Searching among crystals that contain aluminium for a given shear modulus

Among 15 crystals that contain aluminium, which one has a shear modulus equal to 96.00 GPa, to within 4.00 GPa? We answer this by calculating the shear modulus of candidates in turn, using MACE-MPA-0+D3(BJ) in MACE.

We begin with the formation energy of each candidate, known from previous calculations and set out below.

```
candidate,structure,formation energy (eV/atom)
Al2CS,P3m1,-0.5811
NaAl2AgSe4,I-4,-0.8070
Al2GaIn3N6,P3m1,-0.5481
Lu2AlGaO6,P-6m2,-3.2937
Al2CuAgSe4,I-4,-0.5834
Y2AlGa2N5,R-3m,-0.9571
YAl2CNO,R-3m,-1.6602
Al3GaSe6,R3,-0.7258
AlGa3In2Sb5As,Cm,-0.1022
Zn3Al2GaTl3O12,Cm,-1.7569
Al3AsP2,Cc,-0.5333
AlGa3SbAs3,R3m,-0.2661
Sc3AlN4,Cmmm,-1.8728
Al4Ga4PN7,Cm,-0.8968
ZnAlInO4,Imma,-2.2131
```

For crystals that contain aluminium, earlier results indicate that the shear modulus is mostly lower where the formation energy is higher. We let this steer the search. For the first candidate, Al2CS, we obtain a shear modulus of 54.70 GPa. Since the value is too low, we choose YAl2CNO, with a lower formation energy of -1.6602 eV/atom, and obtain 108.84 GPa. To bring the value down, we move to Y2AlGa2N5, whose formation energy of -0.9571 eV/atom is higher. Its result is 84.68 GPa. After three runs, the position is as follows. The search rule and the values already obtained place the wanted formation energy between -1.6602 eV/atom and -0.9571 eV/atom, yet no remaining candidate lies within those limits. The nearest we came was Y2AlGa2N5, with 84.68 GPa.